The aim of this part of the work was to locate the share of Se replaced by S for which the volume per atom of Cd2TeSe (P3m1) equals 32.1 Å³ within a tolerance of 0.1 Å³. The calculations were carried out with SevenNet-0 in SevenNet. Since runs are possible only at 0, 25, 50, 75 and 100 %, the answer is restricted to these values.

An initial calculation at 100 % yields 31.1 Å³. With the first run at the edge of the range giving too low a value, the search could continue in one direction only, and the run at 75 % then gave 31.6 Å³. Drawing a straight line through the last two points suggests that the target is reached at roughly 50 %. At the nearest available setting, 50 %, the calculation yields 32.1 Å³. The result is thus within the tolerance, and the search concluded after three runs in total.